Which of 11 crystals of three elements has a volume per atom of 24.43 Å³, within 0.40 Å³? I calculated the volume per atom with PBEsol in the unnamed code, one candidate at a time. Here is the mean atomic mass of each candidate, known in advance:

```
candidate             mean atomic mass (u)
ScInO3 (R32)                         41.55
CaCu2Sb2 (P-3m1)                     82.14
ZnFe2Pd (P4/mmm)                     70.87
Co2NiMo2 (I4/mmm)                    73.69
ZrInNi4 (F-43m)                      73.47
Zn2NiPt (Pmmm)                       96.13
HfNbB4 (P6/mmm)                      52.44
YPtBi (half-Heusler)                164.32
InRuPb (Imma)                       141.03
Co3NiSi8 (Cmmm)                      38.35
TiPtSi2 (Pm)                         74.78
```

Earlier results offer a useful hint for crystals of three elements. Those with a higher mean atomic mass mostly also have a larger volume per atom, so I chose with that in mind.

The search opens with ZrInNi4, whose volume per atom turns out to be 13.27 Å³. That is too low, so next comes a crystal with a higher mean atomic mass: InRuPb, with 141.03 u. It gives 22.13 Å³. A straight line through the last two results puts the target at a mean atomic mass of about 158.57 u. Of the remaining candidates, YPtBi comes nearest (164.32 u), and it gives 24.50 Å³. So this is the crystal the search was meant to find.